The mean nearest-neighbour distance of InSb3S6 (R3m) should come to 2.6686 Å, give or take 0.0020 Å. We vary the shear strain between [11-20] and [1-100] and compute the mean nearest-neighbour distance with PBE+D3(BJ) in VASP. The search is limited to 0, +2.25, +4.5 and +6.75 %. Runs at other settings are not possible.

The first run, at +4.5 %, gives 2.6350 Å. The result is below the target. A single run cannot tell the direction, so the next one is at 0 %. It gives 2.6700 Å. The result meets the tolerance. We stop here.